Finding the strain along [0001] under uniaxial stress that gives Mg2ZnO3 (P-3m1) a chosen band gap

This example asks at which strain along [0001] under uniaxial stress the band gap of Mg2ZnO3 (P-3m1) equals 4.601 eV, to within 0.010 eV. We answer it by calculations in GPAW with HSE06@PBE. The crystal structures were relaxed beforehand with PBE, a different method from the one used for these values. Calculations are available only at the following settings: 0, +1, +2 and +3 %.

The search begins at 0 %, where the result is 4.681 eV. Since the first run already sat at one end of the range of settings and its value was too high, the remaining candidates all lie on one side of it. Of these, +2 % comes next, and it gives 4.516 eV. If we draw a straight line through the last two results, it meets the target near +1.0 %. We run at +1 %, the closest setting available, and obtain 4.602 eV. The search therefore ends after three runs, since the result is within the tolerance.